Locating a crystal with a given elastic constant C33 among crystals that contain carbon

The search is among 15 crystals that contain carbon. The target is an elastic constant C33 of 90.80 GPa, within 20.00 GPa. Calculations are made singly, with PET-OMAD-S in UPET.

For each candidate, formation energy has already been calculated. The results are given in the table.

```
candidate          formation energy (eV/atom)
Hf2TiC2N (P-3m1)                      -1.3438
HfVWC3 (P3m1)                         -0.4748
Nb3C2 (P4/mbm)                        -0.3033
ZrHf2C2N (I4mm)                       -1.3610
SnPb2C (P-4m2)                         0.9253
TaNb5CN5 (P3m1)                       -1.1041
Nb2VCN2 (I4mm)                        -0.9691
Si3Ge2SnC2 (P3m1)                      0.3378
TiMoC (I-4m2)                         -0.4407
Ti2Ta2VC5 (R-3m)                      -0.7828
Hf4Ti2CN5 (P-3m1)                     -1.6669
NbSi2SnC2 (P3m1)                       0.3658
HfTiWC3 (P3m1)                        -0.6660
TaAlSiC (R3m)                         -0.2293
TaNb2C3 (P-6m2)                       -0.2554
```

For crystals that contain carbon, earlier results indicate that a higher formation energy mostly goes with a lower elastic constant C33. The candidates are chosen with this in mind.

The first choice is Nb3C2, with a result of 429.13 GPa.

The value is too high. The next candidate, SnPb2C, has a higher formation energy (0.9253 eV/atom). For it, 86.01 GPa is obtained.

This crystal is accordingly the one looked for, and no further crystals are examined.